To identify which of 9 sheets that contain platinum has an ionisation energy of 5.970 eV within 0.030 eV, we calculate the candidates one at a time with r2SCAN in VASP 6.6.1.

We collect the mean nearest-neighbour distance of the candidates, taken from earlier calculations, in the following table.

| candidate | mean nearest-neighbour distance (Å) |
|---|---|
| PtS2 | 2.389 |
| PtTe2 | 2.690 |
| PtSnSe4 | 2.554 |
| PtO2 | 2.036 |
| Pt2SnTe2Se2S2 | 2.509 |
| HfPtS4 | 2.440 |
| Zr2PtSe2S4 | 2.479 |
| HfPt2S6 | 2.419 |
| Pt3Se4S2 | 2.442 |

Among sheets that contain platinum, a larger mean nearest-neighbour distance mostly goes with a lower ionisation energy in earlier results. We use this trend to choose the next candidate.

The first candidate, PtSnSe4, gives 5.779 eV. This is too low, so we turn to a crystal with a smaller mean nearest-neighbour distance: Pt2SnTe2Se2S2, with 2.509 Å, gives 5.822 eV. A linear estimate from the last two points suggests a mean nearest-neighbour distance near 2.354 Å. The closest remaining candidate is PtS2, at 2.389 Å, giving 6.638 eV. The straight line through the last two results meets the target at a mean nearest-neighbour distance of about 2.487 Å, so Zr2PtSe2S4, with 2.479 Å, comes next. It gives 6.372 eV. Search terminated without result. From the results so far and the search rule, the sought crystal should have a mean nearest-neighbour distance between 2.479 Å and 2.509 Å. None of the untried candidates falls in this interval. Closest value obtained: 5.822 eV, for Pt2SnTe2Se2S2.